The goal here is to find the biaxial strain in the (001) plane at which BaNi2P2 (I4/mmm) has a strain normal to the plane of -1.2 %, within 0.2 %. We answer this with PET-OMat-S, using UPET. Keep in mind that the settings are fixed in advance. Only -2, -1, +1 and +2 % can be used.

As a starting point, we take -1 %. The result is 1.3 %. We know that a crystal that is stretched in a plane usually gets thinner across it. With the current value too high, this points to +1 % as the next setting, which gives -1.2 %. That is close enough to -1.2 %, and no further runs are needed.